The question is at which biaxial strain in the (001) plane the strain normal to the plane of Cs3CoBr5 (I4/mcm) comes to 0.9 % to within 0.2 %. It is answered by calculations with SevenNet-0 in SevenNet 0.13.0. The protocol allows calculations at -2, -1, +1 and +2 % and at no intermediate or further settings.

Starting at +2 %, the calculation yields -1.7 %.
At this stage the result is too low, and a crystal that is stretched in a plane usually gets thinner across it. Setting +1 % is therefore run next. It gives -0.9 %.
A straight line through the last two runs reaches the target at about -1.3 %. The nearest available setting is -1 %, which gives 0.9 %.
The result agrees with the target of 0.9 % to within the tolerance, so the search is complete after three runs.